For AlB2N3 (C2/m) I look for the pressure at which the volume per atom comes to 10.074 Å³, within 0.020 Å³, using rev-vdW-DF2 calculations in VASP 6.6.1. Runs are possible at 0, 0.5, 1 and 1.5 GPa, and at no other settings.

The first run, at 0.5 GPa, gives 10.199 Å³.

I have a value that is too high. Because pressure lowers the volume per atom, the next setting to try is 1 GPa, and it yields 10.062 Å³. That is within the tolerance, so I stop here.